A search among films that contain lanthanum for a chosen density of states near the Fermi level

To find a crystal among 14 films that contain lanthanum with a density of states near the Fermi level of 0.34 states/eV per atom, within 0.03 states/eV per atom, the candidates were calculated one by one with PBE, using VASP. Before the search, the mean nearest-neighbour distance of every candidate was available from earlier work, and these values were tabulated as follows.

| candidate | crystal structure | film | mean nearest-neighbour distance (Å) |
|---|---|---|---|
| LaSi(100) | Cmcm | 6.9 Å | 2.76 |
| LaNiIrAs2(100) | P4/nmm | 4.4 Å | 2.48 |
| LaMnSi2(001) | Cmcm | 8.1 Å | 2.54 |
| La2GaCo2Si(100) | – | 8 Å, Ga at the surface | 2.48 |
| LaNi2B2C(100) | I4/mmm | 5.7 Å | 1.86 |
| LaHg(110) | CsCl type | 16.6 Å | 3.33 |
| LaMn2Se3(001) | – | 9 Å, Mn at the surface | 2.79 |
| La2CdSi(010) | Amm2 | 9.1 Å | 2.91 |
| LaMgHg2(110) | Heusler | 10.5 Å | 3.18 |
| LaAl2Pb2(10-11) | P-3m1 | 7.3 Å | 2.93 |
| LaZn(110) | CsCl type | 13.3 Å | 3.18 |
| La2CdCu2(100) | Cmmm | 6.5 Å | 2.80 |
| LaC2(001) | – | 13 Å, C at the surface | 1.72 |
| LaIrSi3(100) | I4mm | 8.6 Å | 2.53 |

For films that contain lanthanum, a larger mean nearest-neighbour distance had mostly coincided with a higher density of states near the Fermi level in earlier results, so candidates were selected with this in mind. The first candidate was LaSi(100), whose density of states near the Fermi level came out as 0.86 states/eV per atom. The result was too high. A candidate with a smaller mean nearest-neighbour distance was therefore chosen, LaNi2B2C(100) at 1.86 Å, and it gave 0.54 states/eV per atom. The value exceeded the target, and LaC2(001), whose mean nearest-neighbour distance of 1.72 Å was smaller, was calculated next. It gave 0.35 states/eV per atom. The search was complete when LaC2(001) gave 0.35 states/eV per atom, meeting the target of 0.34 states/eV per atom after three runs.